Calculations with r2SCAN, run in VASP, are made one candidate at a time to find which of 10 films that contain nickel reaches a work function of 3.917 eV, within 0.050 eV. The mean nearest-neighbour distance of each candidate is known from earlier calculations and is listed below.

```
candidate,crystal structure,film,mean nearest-neighbour distance (Å)
NiRuMo(100),C2/m,9.3 Å,2.472
NiB(001),Cmcm,8.9 Å,1.925
Zr2Ni(101),I4/mcm,10.0 Å,2.625
NiMo2(101),I4/mcm,7.4 Å,2.427
TaNiB2(001),Pnma,8.1 Å,1.979
Al2CoNi(110),P4/mmm,4.0 Å,2.449
Hf2Ni3Si4(110),Cmce,4.8 Å,2.337
YAl3Ni(010),Pnma,4.0 Å,2.500
Sc2InNi2(100),P4/mbm,10.6 Å,2.593
ScNiSb(110),half-Heusler,6.4 Å,2.547
```

Earlier results for films that contain nickel show that those with a larger mean nearest-neighbour distance mostly have a smaller work function. This guides the choice of candidates.

The first candidate is NiB(001), and its work function comes out as 5.211 eV.

The result lies above the target. The next candidate therefore has a larger mean nearest-neighbour distance: NiMo2(101), at 2.427 Å, which gives 4.557 eV.

Too high. A larger mean nearest-neighbour distance should help, so Zr2Ni(101) (2.625 Å) comes next and yields 3.513 eV.

A linear estimate based on the last two results points to a mean nearest-neighbour distance of about 2.548 Å, and ScNiSb(110), the nearest remaining candidate at 2.547 Å, yields 3.950 eV.

With this result, the search has found its crystal after four runs.